# Selecting among crystals with the rock-salt structure by their Young's modulus

We searched 10 crystals with the rock-salt structure for a Young's modulus of 106 GPa (within 20 GPa). The Young's modulus of each candidate was computed in turn with rVV10 in VASP. The volume per atom of each candidate is known from earlier calculations and is listed below.

```
candidate  volume per atom (Å³)
VC                          9.2
PbS                        27.5
GeSe                       23.7
PbTe                       36.1
LaN                        19.1
HfC                        12.8
ThN                        17.8
ZrC                        13.3
SnO                        17.1
TaC                        11.5
```

In earlier results for crystals with the rock-salt structure, candidates with a larger volume per atom mostly had a lower Young's modulus, so we let the volume per atom steer the search.

The search starts with PbTe, which gives 60 GPa.

The result falls short of the target, which points to a smaller volume per atom. We therefore take PbS (27.5 Å³) and obtain 77 GPa.

From a linear estimate based on the last two results, the target corresponds to a volume per atom near 12.8 Å³. The closest remaining candidate is HfC (12.8 Å³), which yields 425 GPa.

A straight line through the last two results puts the target at a volume per atom of about 26.3 Å³. Of the candidates left, GeSe comes nearest, with 23.7 Å³, and it gives 100 GPa.

The result falls within the tolerance, so this is the crystal the search was after.